The question here is which of 11 films that contain tantalum has an ionisation energy of 5.797 eV, within 0.060 eV. I calculated the ionisation energy for one candidate at a time with PBEsol in SIESTA.

The band gap of each candidate is known from earlier calculations and is listed in the following table.

| candidate | crystal structure | film | band gap (eV) |
|---|---|---|---|
| TaAgS3(001) | Pnma | 18.4 Å | 0.426 |
| Na2TaNbO6(11-20) | R-3 | 8.2 Å | 2.429 |
| TaAlO4(001) | P2/c | 4.9 Å | 2.641 |
| Ta2O5(001) | C2/c | 5.4 Å | 2.604 |
| TaCuS3(001) | Pnma | 11.7 Å | 0.401 |
| NaTaO3(001) | Pnma | 5.5 Å | 3.463 |
| YTaO4(100) | P2_1 | 10.2 Å | 2.905 |
| TaAgO3(11-20) | R-3c | 8.2 Å | 1.791 |
| MgTa2O6(100) | P4_2/mnm | 9.5 Å | 3.205 |
| ScTaO4(001) | P2/c | 5.1 Å | 2.909 |
| TaSeN(010) | P2_1/c | 5.7 Å | 0.489 |

Earlier results show a tendency among films that contain tantalum: a larger band gap mostly goes with a higher ionisation energy. This served as a guide for the choice. A first calculation for Ta2O5(001) gave 7.354 eV. The value was too high. TaCuS3(001) has a smaller band gap (0.401 eV) and gave 5.619 eV. A straight line through the last two results put the target at a band gap of about 0.627 eV. Of the remaining candidates, TaSeN(010) came nearest (0.489 eV) and gave 6.009 eV. As the result was above the target, the next candidate needed a smaller band gap. TaAgS3(001), with 0.426 eV, gave 5.771 eV. With this result inside the tolerance, this crystal is the one sought, found after four runs.